The aim was to find, among 14 crystals of space group P6_3/mmc, a crystal whose maximum zone-centre phonon frequency without LO shift equals 940.1 cm⁻¹ to within 40.0 cm⁻¹. Each candidate was calculated in turn using PBE in VASP.

Prior calculations have established the volume per atom of all the candidates, and we summarise them as follows.

| candidate | volume per atom (Å³) |
|---|---|
| SrCuN | 15.653 |
| Ba3BiN | 35.513 |
| Li3As | 16.062 |
| Na2InSn | 29.799 |
| Na2LiSn | 27.526 |
| SrPtAs | 24.281 |
| SrReH9 | 9.260 |
| LiGaO2 | 11.202 |
| RbVCl3 | 27.575 |
| LiAgO | 11.702 |
| AlN | 9.946 |
| NaHgSb | 30.426 |
| KLiTe2 | 36.100 |
| LiBC | 7.658 |

In previous work on crystals of space group P6_3/mmc, crystals with a larger volume per atom were found for the most part to have a lower maximum zone-centre phonon frequency without LO shift. This observation informed the order in which candidates were examined. The initial candidate was RbVCl3, whose maximum zone-centre phonon frequency without LO shift came out at 323.9 cm⁻¹. Since the value was too low, SrCuN was calculated next, its volume per atom of 15.653 Å³ being smaller. The result was 263.4 cm⁻¹. The calculation for SrCuN moved the result in the wrong direction, showing that other factors besides the volume per atom play a part. The search went on. With the result below the target, the search moved to SrReH9, whose volume per atom is smaller at 9.260 Å³, and obtained 2096.3 cm⁻¹. A linear estimate based on the two latest results puts the target near a volume per atom of 13.293 Å³. The nearest remaining candidate is LiAgO, with 11.702 Å³, which yielded 588.2 cm⁻¹. Linear estimation from the two most recent results points to a volume per atom of about 11.132 Å³. Among the remaining crystals, LiGaO2, with 11.202 Å³, is closest and gave 920.7 cm⁻¹. As the value lies within the tolerance, this is the crystal sought, found after five runs.